Adjusting biaxial strain in its plane to reach a set film height in SnSb2Te2S2 (single layer)

At which biaxial strain in its plane would the film height of SnSb2Te2S2 (single layer) come to 10.162 Å, within 0.030 Å? This was determined by PBE calculations in VASP. Only the settings 0, +1, +2 and +4 % were available for the runs.

The search began at 0 %, which gave 10.404 Å.

A value that was too high came from the first run, which had used the setting at the end of the range. The search therefore continued with +2 % on the only side left, and this run gave 10.106 Å.

Because the target lay between the results for 0 % and +2 %, the search continued at +1 %. This gave 10.246 Å.

Between the neighbouring settings +1 % and +2 % the result crossed the target of 10.162 Å, but neither setting gave a value within the tolerance, so no setting was found. The closest was +2 % at 10.106 Å. On a straight line between the two results, the target was reached at about +1.6 %.